### Matching a target net spin moment per atom within crystals of space group Pm-3m

The target is a net spin moment per atom of 2.28 μB, within 0.07 μB, among 11 crystals of space group Pm-3m. We evaluate the candidates singly with r2SCAN in VASP 6.6.1. The structures come from a prior relaxation with PBE. From earlier calculations, the density of states near the Fermi level of each candidate is known:

```
candidate,DOS within 0.2 eV of the Fermi level (states/eV per atom)
Ni4N,1.41
Co3SnC,0.38
Co4N,0.98
ZnFe3C,0.77
Mn3ZnN,0.47
Mn3GaC,0.58
Gd3AlC,0.41
Mn3GaN,0.59
ZnCo3N,0.52
Mn3GaP,0.31
ZnFe3N,0.67
```

The choice follows a trend in earlier results for crystals of space group Pm-3m: a higher density of states near the Fermi level usually comes with a smaller net spin moment per atom.

We begin with Mn3ZnN, which gives 1.89 μB.

The result falls short of the target. We therefore pick Co3SnC, whose density of states near the Fermi level is lower at 0.38 states/eV per atom, and obtain 0.59 μB.

The rule of thumb fails for Co3SnC, whose result moves away from the target, showing that the density of states near the Fermi level does not settle everything. The search proceeds. Since the value lies below the target, we choose a lower density of states near the Fermi level and calculate Mn3GaP (0.31 states/eV per atom), which gives 2.24 μB.

The search therefore ends with this crystal after three runs.